## Looking for the biaxial strain in the (111) plane that gives BP (zinc blende) the wanted phonon-limited electron mobility at 300 K normal to the strained plane

Looking for the biaxial strain in the (111) plane that puts the phonon-limited electron mobility at 300 K normal to the strained plane of BP (zinc blende) at 1017.8 cm²/(V s) to within 30.0 cm²/(V s), using r2SCAN calculations in VASP 6.6.1. Mobilities combine HSE06 bands (VASP) with GGA electron–phonon couplings (Quantum ESPRESSO). The available settings are limited to -3.6, -2.4, -1.2 and 0 %, and the answer must be sought among these.

Starting point -1.2 %, result 1417.6 cm²/(V s).

Above target. A second run at 0 % should show the direction. It gives 1513.8 cm²/(V s).

Wrong direction. We switched to -3.6 % on the other side and got 910.1 cm²/(V s).

The linear estimate says about -3.0 %. We ran the nearest available setting, -2.4 %, and got 1007.3 cm²/(V s).

This falls within the tolerance of the target, and the search ends after four runs.